Finding the strain along [110] under uniaxial stress at which ScN (rock salt) reaches a target transverse strain

At which strain along [110] under uniaxial stress does the transverse strain of ScN (rock salt) reach 0.465 %, within 0.050 %? We answer this with PBEsol calculations in VASP 6.6.1. The available settings are -2.4, -1.2, +1.2 and +2.4 %. Runs at any other setting are not possible.

The first run, at +1.2 %, gives -0.223 %.

The last run gives a value that is too low. The next setting follows from the fact that a crystal that is stretched in one direction usually shrinks across it. It is -2.4 %, and it gives 0.467 %. This meets the target. The search is over after two runs.